To find the biaxial strain in its plane at which Ge2Sn2P2IBr (single layer) attains a film height of 9.05 Å, within 0.01 Å, we performed a series of PET-OMAD-S calculations with UPET. Since runs are possible only at -1.5, -0.75, 0, +0.75 and +1.5 %, the answer is restricted to these values.

The search started from +0.75 %, which gives a value of 8.99 Å.

The value is below the target, but a single point cannot reveal which way to move, so a further calculation at 0 % was performed. It gives 9.05 Å.

This is close enough to the target of 9.05 Å to fall within the tolerance, which ended the search.